Target band gap of SrSb2O6 (P-31m): scan over biaxial strain in the (0001) plane

The band gap of SrSb2O6 (P-31m) was to be brought to 3.319 eV, within 0.030 eV, by choice of the biaxial strain in the (0001) plane. The runs used PBE in Quantum ESPRESSO 7.5. The set of settings was fixed in advance at -3.6, -2.4, -1.2 and 0 %, so runs could be made at these values only.

The run at 0 % came first and gave 2.730 eV. After the first run at an extreme setting gave a value that was too low, the search was limited to settings on one side. The result for -1.2 % was 2.958 eV. A linear estimate from the last two runs put the target at about -3.1 %. The run was made at -3.6 %, the nearest available, and gave 3.329 eV. That met the target of 3.319 eV within the tolerance, so the search stopped.